Target: a lattice parameter a of 3.2703 Å for Si2PbC3 (P3m1), within 0.0040 Å, reached by adjusting the pressure. Each run is a PET-OMat-S calculation in UPET 0.3.1. No settings other than 0, 1.5, 3 and 6 GPa are available for runs.

The search begins at 6 GPa, which gives 3.2595 Å.

The value so far is too low. Since pressure usually shortens the lattice parameters, 3 GPa was run next. It gave 3.2803 Å. A target of 3.2703 Å falls between the results of the adjacent settings 3 GPa and 6 GPa. Both miss the tolerance. The best available is 3 GPa, at 3.2803 Å. The target is reached at about 4.4 GPa on a straight line between the two results.